Candidates with a given electron affinity from films with (110) faces

The target is an electron affinity of 4.128 eV, with a tolerance of 0.100 eV, among 14 films with (110) faces. Each candidate is calculated in turn with PBE in GPAW 26.7.0.

Each candidate's band gap comes from earlier calculations and is shown in the following table.

| candidate | crystal structure | film | band gap (eV) |
|---|---|---|---|
| GaAs(110) | zinc blende | 14.2 Å | 0.77 |
| BaS(110) | rock salt | 6.8 Å | 1.18 |
| Na2LiGaAs2(110) | Cmce | 13.9 Å | 0.72 |
| Na2HgO2(110) | I4/mmm | 7.4 Å | 1.91 |
| AlN(110) | zinc blende | 7.8 Å | 2.27 |
| RbNaICl(110) | P4mm | 6.5 Å | 4.06 |
| TiSiO4(110) | I4_1md | 8.8 Å | 2.33 |
| CdHgS2(110) | Pmn2_1 | 14.6 Å | 0.83 |
| HfSiO4(110) | F-43m | 5.9 Å | 4.53 |
| BP(110) | zinc blende | 8.0 Å | 0.54 |
| HgSe(110) | zinc blende | 15.5 Å | 0.16 |
| LiI(110) | rock salt | 4.3 Å | 3.93 |
| NaCl(110) | rock salt | 14.1 Å | 4.31 |
| CdTe(110) | zinc blende | 14.0 Å | 1.15 |

For films with (110) faces, earlier results suggest that the electron affinity is mostly smaller where the band gap is larger. Candidates are chosen with this in mind.

The search begins with HfSiO4(110), which gives 3.163 eV. The result falls short of the target. Moving to a smaller band gap, the next candidate is RbNaICl(110) (4.06 eV), which gives 1.856 eV. This does not fit the rule of thumb: the result for RbNaICl(110) is further from the target, showing that band gap alone does not settle it. The search continues. Since the value is below the target, a candidate with a smaller band gap is chosen: BaS(110), at 1.18 eV. Its result is 2.288 eV. Since the value is below the target, a candidate with a smaller band gap is chosen: HgSe(110), at 0.16 eV. Its result is 5.144 eV. By a linear estimate from the last two results, the target corresponds to a band gap of about 0.52 eV. Among those left, BP(110) is nearest with 0.54 eV. It gives 5.143 eV. With the result too high, CdTe(110) follows, having a larger band gap of 1.15 eV. It gives 4.141 eV. This crystal is the one that was looked for, found after six runs.